A crystal with a set maximum zone-centre phonon frequency without LO shift, chosen from crystals that contain germanium

This section searches 10 crystals that contain germanium for one whose maximum zone-centre phonon frequency without LO shift is 322.86 cm⁻¹, within 20.00 cm⁻¹. Each candidate is calculated in turn with PBE+D3(BJ) in VASP.

The table below collects the volume per atom of the candidates, as found in earlier calculations.

| candidate | volume per atom (Å³) |
|---|---|
| MgGeO3 (P4mm) | 11.4 |
| GeS2 (P4_2/nmc) | 21.9 |
| GeSn2Se6 (P-31m) | 24.6 |
| WGe2 (I4/mmm) | 15.0 |
| GeSn3Se4S4 (P3m1) | 23.2 |
| GeSnO4 (Cmmm) | 11.0 |
| Mg2Ge (antifluorite) | 21.1 |
| CdGeBr6 (R3) | 29.6 |
| GeF4 (I4/mmm) | 12.7 |
| GeSnS4 (P2/m) | 20.9 |

Since earlier results for crystals that contain germanium show that those with a larger volume per atom mostly have a lower maximum zone-centre phonon frequency without LO shift, the volume per atom of each candidate offered a guide to where its maximum zone-centre phonon frequency without LO shift would lie.

1. GeSn2Se6 is calculated first. Its maximum zone-centre phonon frequency without LO shift is 255.68 cm⁻¹.
2. The result lies below the target. The next candidate therefore has a smaller volume per atom: GeSn3Se4S4, at 23.2 Å³, which gives 317.63 cm⁻¹.

This matches the target of 322.86 cm⁻¹, so the search stops with this crystal.